The lattice parameter a of InSb (zinc blende) depends on the share of In replaced by Ga. We seek the setting that gives 6.12 Å, within 0.02 Å, using calculations with PBEsol in the unnamed plane-wave code. Only the settings 0, 37.5, 62.5, 87.5 and 100 % may be used for runs. Intermediate values are not accessible.

At 0 %, the initial run gives 6.52 Å. The first run was made at the extreme setting, and the value obtained is too high. Only settings on one side remain, so 37.5 % is taken next. It gives 6.37 Å. Since the last step moved toward the target without reaching it, we continue to 87.5 %, where the result is 6.17 Å. A linear estimate from the last two results places the target near 100 %. We therefore run at 100 %, the nearest setting available, and obtain 6.12 Å. This lies within the tolerance of the target, and the search ends here after four runs.